We determine the strain along [110] under uniaxial stress at which AuSbS2 (P4mm) attains a maximum zone-centre phonon frequency without LO shift of 311.20 cm⁻¹ to within 0.90 cm⁻¹, using PBE+D3(BJ) in VASP. Calculations are available only at -1.2, 0, +1.2 and +2.4 %.

Starting from 0 %, the calculation gives 319.02 cm⁻¹.
Too high, but a single point leaves the direction open, so a second run follows at -1.2 %. It yields 329.97 cm⁻¹.
A straight line through the last two runs reaches the target at about +0.9 %. The nearest available setting, +1.2 %, gives 315.22 cm⁻¹.
The last two results, joined by a straight line, meet the target at roughly +1.9 %. At +2.4 %, the nearest setting, the calculation yields 311.26 cm⁻¹.
The result is close enough to the target of 311.20 cm⁻¹, so no further runs are needed.